**Finding the biaxial strain in the (0001) plane that gives SiGe2 (P3m1) the wanted mean nearest-neighbour distance**

Our goal here: a mean nearest-neighbour distance of 2.4155 Å for SiGe2 (P3m1), within 0.0010 Å, by choosing the right biaxial strain in the (0001) plane. All runs are done with PBEsol in VASP. You can pick from 0, +1.5, +3 and +4.5 %, and no other settings are possible for the runs.

At +3 %, our first calculation gives 2.4233 Å.

The result so far is too high. Since stretching a crystal usually moves its atoms apart, the next run uses +1.5 %, which gives 2.4155 Å. This is within the tolerance of the target, so the search stops here.